**Picking out one of the crystals that contain iodine by its mean nearest-neighbour distance**

Suppose we want a crystal with a mean nearest-neighbour distance of 3.0865 Å, give or take 0.0300 Å, among 12 crystals that contain iodine. We calculate the mean nearest-neighbour distance of the candidates one by one with r2SCAN, using VASP. To guide the search, we can use the mean atomic mass of each candidate, which is already known and given in the table.

```
candidate                  mean atomic mass (u)
Ba2HI2F (P2_1/m)                           91.4
MnGaSe2I (P2/m)                            81.9
Cs2V2I3Br3 (P-6m2)                         98.8
TlAgI2 (I4/mcm)                           141.5
Cs2TeI3Cl3 (Fmm2)                          97.8
Rb2Au2ICl5 (P1)                            86.9
Li6I3N (P-3m1)                             43.6
Sb4PIO4 (C2/m)                             70.9
Zn4CI4 (I4/mmm)                            86.8
TlGeI3 (cubic perovskite)                 131.5
CsPbIF2 (P4/mmm)                          101.0
KIO3 (R3m)                                 42.8
```

Earlier results for crystals that contain iodine show that those with a higher mean atomic mass mostly have a larger mean nearest-neighbour distance. We used this to guide our choice of candidates.

First we calculate Sb4PIO4, which gives 2.2776 Å. That lies below the target, so we move to TlAgI2, which has a higher mean atomic mass of 141.5 u. The calculation gives 3.0753 Å. This crystal fulfils the target of 3.0865 Å. It is the one we were looking for, found after two runs.